The task was to find the share of Li replaced by Na that brought the mean nearest-neighbour distance of LiF (rock salt) to 2.0194 Å, within 0.0070 Å. Each run was a PBE+D3(BJ) calculation done in GPAW. We restricted ourselves to 0, 33.3, 66.7 and 100 %, because no calculations could be carried out at any other setting.

As a starting point we chose 33.3 %. The result was 2.0314 Å.

The value was above the target, but a single run did not show the direction to move in. We tried 0 % next and got 2.0146 Å.

That result fell within the tolerance of the target, and we ended the search after two runs.

Interpolating between the runs, we estimated that exactly 2.0194 Å would be reached at about 9.5 %.